Control of uniaxial stress in Ga2In3AsP4 (R3m) by strain along [0001] under uniaxial stress

Problem: determine the strain along [0001] under uniaxial stress that gives Ga2In3AsP4 (R3m) a uniaxial stress of 1.63 GPa ± 0.20 GPa. Method: PBE, as run in VASP 6.6.1. For this question, the available settings are -1.5, -0.75, +0.75 and +1.5 % only.

The first run, at −0.75 %, gives −0.85 GPa. So far the value is too low. It is known that more stretching needs more tensile stress. The search therefore moves to +0.75 %, with the result 0.85 GPa. A straight line through the last two points puts the target near +1.44 %. We run at +1.5 %, the nearest available setting, and obtain 1.68 GPa. This agrees with the target of 1.63 GPa to within the tolerance, which ends the search after three runs.

The table that follows summarizes every run above, ordered as performed.

```
strain (%),uniaxial stress (GPa)
-0.75,-0.85
0.75,0.85
1.5,1.68
```